We look for the biaxial strain in the (100) plane that brings the minimum direct gap of AlGa5In2N8 (Cm) to 0.93 eV within 0.01 eV, calculating with PBE in SIESTA 5.4.2. We can perform runs at 0, +1.5, +3 and +4.5 %, but at no other settings.

Run 1 is made at +4.5 %. It gives 0.76 eV. At the outer end of the range, the first run fell short of the target. This leaves one direction open, and the protocol continues with +3 %. The value obtained there is 0.93 eV. With this the target of 0.93 eV is met within the tolerance, and the search is complete.